Adjusting the strain along [010] under uniaxial stress to reach a set band gap in Cs2MnTe2 (Ibam)

Using r2SCAN in VASP 6.6.1, we determined the strain along [010] under uniaxial stress required for the band gap of Cs2MnTe2 (Ibam) to equal 1.85 eV within 0.01 eV. Runs are available at -4.5, -3, -1.5 and 0 % and at no other settings.

We began at 0 %, which yielded 1.94 eV. An extreme setting was used for the first run, and its value exceeded the target. The remaining candidates therefore all lay to one side of it. Moving to −1.5 % gave 1.93 eV.

The change was in the correct direction but insufficient, and we therefore proceeded to −3 %, which yielded 1.89 eV. A linear estimate based on the last two runs places the target near −4.5 %. We therefore calculated at −4.5 %, the closest available setting, and obtained 1.85 eV. With this value inside the tolerance, the search was concluded.